For Fe7NiB4 (Amm2), the question was at which pressure its maximum atomic spin moment would equal 2.06 μB, within 0.01 μB. It was answered with PBE calculations run in VASP 6.6.1. Only 0, 2.5, 5 and 10 GPa were available as settings for the runs.

The starting point was 0 GPa, where the value came out as 2.09 μB. Because the first run had already used an extreme setting and its value was too high, the search could only move in one direction. The next run used 5 GPa, which gave 2.02 μB. The straight line through the two latest points met the target at about 2.1 GPa. At 2.5 GPa, the nearest available setting, the result was 2.06 μB. This met the target within the tolerance. In all, three runs were made.